**Which share of Te replaced by Se gives Bi5SbTe9 (single layer) the wanted lattice parameter a**

I looked for the share of Te replaced by Se at which the lattice parameter a of Bi5SbTe9 (single layer) comes to 4.421 Å, within 0.010 Å, using PET-OMat-S in UPET 0.3.1. The available settings for runs are 0, 11.1, 66.7, 77.8 and 100 %, and no others.

I started at 66.7 %, which gives 4.268 Å. Since the result is too low and a single run shows no direction, I ran 100 % next. It gives 4.184 Å. A linear estimate through the last two runs gives about 6 %. 11.1 % is the nearest setting there, with 4.402 Å. From a straight line through the last two points, the target falls at about 3 %. At 0 %, the nearest setting, the result is 4.428 Å. That is within the tolerance of the target, so the search ends here.